For CdSe (zinc blende), we need the share of Se replaced by S at which its band gap comes to 1.02 eV within 0.03 eV. We find it with PBE runs in VASP. Any run has to use one of 0, 25, 50, 75 and 100 %.

The first run, at 0 %, gives 0.49 eV. Starting from an extreme setting left just one direction open once the first value proved too low. Next in line is 50 %, which yields 0.70 eV. Still short of the target, though in the right direction, we continue to 100 % and get 1.04 eV. Since this falls within the tolerance, no further run is needed. An interpolation between runs gives about 97.1 % for exactly 1.02 eV.